At which strain along [001] under uniaxial stress does the mean nearest-neighbour distance of PtS (P4_2/mmc) come to 2.300 Å, to within 0.001 Å? This is answered here by LDA calculations using SIESTA. The available settings are restricted to -1.5, 0, +1.5 and +3 %.

At 0 %, a value of 2.298 Å is obtained. The current value being too low, the next setting is taken on the side indicated by the fact that stretching a crystal usually moves its atoms apart. At +3 %, 2.309 Å is found.

As the target is enclosed by the runs at 0 % and +3 %, the intermediate setting +1.5 % is chosen. It gives 2.303 Å. The results for 0 % and +1.5 %, two adjacent settings, bracket the target of 2.300 Å, yet neither lies within the tolerance, so no setting can be given. Of the two, 0 % comes closest, with 2.298 Å. The target is reached at about +0.6 % when a straight line is drawn between the two results.

The runs described above are listed below in the order in which they were carried out.

| strain (%) | mean nearest-neighbour distance (Å) |
|---|---|
| 0 | 2.298 |
| 3 | 2.309 |
| 1.5 | 2.303 |